Selecting by shear modulus among crystals of two elements

In this section I look among 13 crystals of two elements for one whose shear modulus is 8.14 GPa, to within 2.00 GPa. Each candidate was calculated in turn with CHGNet 0.3.0, using the chgnet package.

The following table summarises the volume per atom of each candidate, taken from calculations carried out earlier.

| candidate | structure | volume per atom (Å³) |
|---|---|---|
| ScN | rock salt | 11.6 |
| La2O3 | P-3m1 | 16.7 |
| MnAu | CsCl type | 16.7 |
| LuMg3 | Cu3Au type | 24.6 |
| MoSi2 | I4/mmm | 13.6 |
| CaCu5 | P6/mmm | 15.1 |
| LaIn3 | Cu3Au type | 27.5 |
| HfC | rock salt | 12.6 |
| WSi2 | P6_222 | 13.6 |
| YHg | CsCl type | 26.0 |
| NbW2 | Fmmm | 16.8 |
| Mg2Ni | antifluorite | 19.2 |
| YMg | CsCl type | 27.5 |

For crystals of two elements, previous results indicate that the shear modulus is mostly lower when the volume per atom is larger. This tells me which candidate to take next.

I began with MoSi2, for which the shear modulus comes out as 40.77 GPa. As the value is too high, I went on to LuMg3, whose volume per atom of 24.6 Å³ is larger. The calculation gives 14.34 GPa. Since the value exceeds the target, the next candidate should have a larger volume per atom. I chose YHg (26.0 Å³) and obtained 8.69 GPa. With this, I have found the crystal sought. The search took three runs.